At which biaxial strain in the (0001) plane does the mean nearest-neighbour distance of MgZrB2O6 (R-3) come to 1.5293 Å, within 0.0006 Å? Calculations with PBEsol, run in VASP 6.6.1, are used to find out. The settings open to calculation are limited to -2.25, -1.5, -0.75 and 0 %.

The first run, at -1.5 %, gives 1.5217 Å. At this stage the result is too low. It is known that stretching a crystal usually moves its atoms apart, so the search moved to -0.75 %, which gave 1.5255 Å.

A linear estimate from the last two runs puts the target at roughly 0.00 %. The closest setting available is 0 %, and it gives 1.5292 Å. The result is within the tolerance, and no further runs are needed.